The task here is to find the biaxial strain in the (001) plane that brings the strain normal to the plane of AlGaCu2O4 (Imm2) to 0.64 %, with a tolerance of 0.07 %. The answer comes from calculations with r2SCAN using VASP. Calculations are available only at the following settings: -1, -0.5, +0.5 and +1 %.

The search begins at -0.5 %, where the result is 0.32 %. The value so far is too low. Since a crystal that is stretched in a plane usually gets thinner across it, the next setting should lie on the side this indicates, so we try -1 %. It gives 0.67 %. That is close enough to 0.64 %, and the search stops after two runs.